This search covers 12 crystals of three elements, and the aim is an elastic constant C12 of 37.1 GPa within 6.0 GPa. Candidates are calculated one by one with PBEsol in VASP 6.6.1.

From earlier calculations, the volumes per atom of the candidates are as follows.

| candidate | structure | volume per atom (Å³) |
|---|---|---|
| YZnPb | half-Heusler | 24.436 |
| Al2GaBi3 | P3m1 | 31.918 |
| LiGa2Ir | Heusler | 13.610 |
| SrLi2Ga2 | I4/mmm | 21.353 |
| Rb2PbCl6 | Fm-3m | 29.427 |
| IrSnO4 | I4_1md | 11.446 |
| YCuO3 | cubic perovskite | 10.422 |
| CuAgCl2 | P-4m2 | 21.584 |
| K2BaS2 | P-3m1 | 31.671 |
| Hf4CN2 | I4/mmm | 13.246 |
| TiAl2Ru3 | P-3m1 | 13.499 |
| AlGaCo2 | Heusler | 11.338 |

The choice draws on earlier results for crystals of three elements: those with a larger volume per atom mostly show a lower elastic constant C12.

For Hf4CN2, the first candidate, the elastic constant C12 comes out as 156.4 GPa. With the result too high, Rb2PbCl6 is chosen for its larger volume per atom of 29.427 Å³. It yields 10.0 GPa. According to a straight line through the last two points, a volume per atom of about 26.432 Å³ should meet the target. The closest remaining choice, YZnPb at 24.436 Å³, gives 40.1 GPa. This crystal is the one the search was looking for, found after three runs.